A crystal with the wanted volume per atom among crystals of space group Cm

Which of 11 crystals of space group Cm has a volume per atom of 22.4 Å³, within 0.4 Å³? We calculate the volume per atom for one candidate at a time, with GFN1-xTB in tblite 0.8.0. The mean atomic mass of each candidate is already known:

```
candidate    mean atomic mass (u)
Si3GeSn6                    86.91
Al2Ga4As3P3                 54.21
Al3Ga3As5P                  57.97
In7As3P4                    82.31
AlGa2As3                    65.20
Al2In3AsP4                  59.72
Al3AsP2                     36.30
Al2In2AsP3                  56.43
AlIn2P3                     58.26
W2Mo2SeS7                   71.91
Si3SnC4                     31.38
```

For crystals of space group Cm, earlier results link a higher mean atomic mass mostly to a larger volume per atom. The next candidate is chosen accordingly. The first calculation, for Al2In2AsP3, gives 23.7 Å³. Too high. We move to a lower mean atomic mass and take Al2Ga4As3P3 (54.21 u), which gives 22.6 Å³. The target of 22.4 Å³ is met, and the search ends with this crystal.